Candidates among crystals that contain tin for a required minimum direct gap

Among 9 crystals that contain tin, a crystal with a minimum direct gap of 0.8 eV (tolerance 0.1 eV) is sought. Candidates are calculated one after the other with PBE using GPAW 26.7.0. The mean atomic mass of each candidate is already known and is listed below.

<table>
<tr><th>candidate</th><th>mean atomic mass (u)</th></tr>
<tr><td>Ge4SnTe5 (Cm)</td><td>105</td></tr>
<tr><td>Sn2SeS3 (Ima2)</td><td>69</td></tr>
<tr><td>K2SnCl6 (P2_1/c)</td><td>46</td></tr>
<tr><td>SnPb2SeS2 (Cm)</td><td>113</td></tr>
<tr><td>CsSnBrCl2 (P4/mmm)</td><td>80</td></tr>
<tr><td>HfSnO4 (P2_1/c)</td><td>60</td></tr>
<tr><td>Si3SnC4 (P3m1)</td><td>31</td></tr>
<tr><td>HfSnS4 (Pc)</td><td>71</td></tr>
<tr><td>NaSn2BiO6 (C2/m)</td><td>57</td></tr>
</table>

In earlier results for crystals that contain tin, the mean atomic mass and the minimum direct gap mostly change in opposite directions: a higher mean atomic mass is accompanied by a smaller minimum direct gap. The choice of candidates follows this trend.

Starting with NaSn2BiO6, the result is 2.1 eV.

Too high a value calls for a higher mean atomic mass, and CsSnBrCl2, with 80 u, is calculated next, yielding 0.6 eV.

A straight line through the last two results puts the target at a mean atomic mass of about 77 u. Of the remaining candidates, HfSnS4 comes nearest (71 u) and gives 0.7 eV.

The target, 0.8 eV, is met by this crystal, which is therefore the one sought.